We seek the pressure at which Ti2NbW3N6 (P3m1) has a lattice parameter a of 2.8643 Å, to within 0.0010 Å. The answer comes from MACE-MPA-0 calculations run in MACE. No settings other than 0, 2.5, 5, 7.5 and 10 GPa can be run.

Starting at 7.5 GPa, the calculation returns 2.8536 Å. Because pressure usually shortens the lattice parameters, the search can respond to a value that is too low in a definite way. It continues with 5 GPa. That run gives 2.8591 Å.

The last two runs define a straight line that meets the target at roughly 2.6 GPa. The setting 2.5 GPa lies closest to this. It gives 2.8649 Å. This lies within the tolerance of the target, and the search ends.

Table 1 gathers the runs described in this section. Each row corresponds to one run, in the order performed.

```
pressure (GPa)   a (Å)
7.5             2.8536
5               2.8591
2.5             2.8649
```